Which of 11 films with (10-10) faces has a work function of 3.85 eV, within 0.07 eV? The work function is calculated with LDA in Quantum ESPRESSO, one candidate at a time. For each candidate, the mean nearest-neighbour distance from earlier calculations is as follows.

```
candidate         crystal structure                     film  mean nearest-neighbour distance (Å)
Ta2Nb2BC(10-10)               P-3m1                    5.4 Å                                 2.23
RbC8(10-10)                  P6/mmm                   12.8 Å                                 1.59
Pd2Ge(10-10)                  P-62m                    5.8 Å                                 2.46
AlCo2Pb2(10-10)               P-3m1                    6.9 Å                                 2.43
Al2Fe4Ni3(10-10)                  –  10 Å, Al at the surface                                 2.35
Hf2CN(10-10)                   R-3m                    5.5 Å                                 2.06
Sc2VN3(10-10)                 P-3m1                   10.5 Å                                 2.03
ZrTiN2(10-10)                  R-3m                    3.6 Å                                 2.03
NiPd(10-10)                    R-3m                    5.3 Å                                 2.45
ZrN(10-10)                NiAs type                    5.5 Å                                 2.18
TaMoN2(10-10)                 P-3m1                    4.9 Å                                 2.09
```

Guide for films with (10-10) faces, from earlier results: a larger mean nearest-neighbour distance mostly comes with a larger work function.

First: ZrTiN2(10-10), with a work function of 3.28 eV. Too low, so next is Ta2Nb2BC(10-10), with its larger mean nearest-neighbour distance (2.23 Å). It comes out at 4.09 eV. The last two results, on a straight line, call for a mean nearest-neighbour distance near 2.17 Å. ZrN(10-10) comes closest with 2.18 Å and gives 3.67 eV. Outcome: no match. The results and the search rule set a window for mean nearest-neighbour distance from 2.18 Å to 2.23 Å. No untried candidate lies in the window. The closest result was 3.67 eV, for ZrN(10-10).